The volume per atom of AlF3 (R-3c) was to be brought to 9.378 Å³, within 0.090 Å³, by choice of the pressure. The runs used PBEsol in GPAW 26.7.0. No runs were possible between or beyond the listed settings, which were 0, 2.5, 5 and 10 GPa.

The run at 0 GPa came first and gave 11.076 Å³. The next setting, 2.5 GPa, was chosen on the side indicated by the fact that pressure lowers the volume per atom, as the value so far was too high. It gave 10.380 Å³. From the last two runs, a linear estimate pointed to about 6.1 GPa. At 5 GPa, the nearest setting available, the result was 9.923 Å³. A linear estimate from the last two runs put the target at about 8.0 GPa. The run was made at 10 GPa, the nearest available, and gave 9.321 Å³. That met the target of 9.378 Å³ within the tolerance, so the search stopped.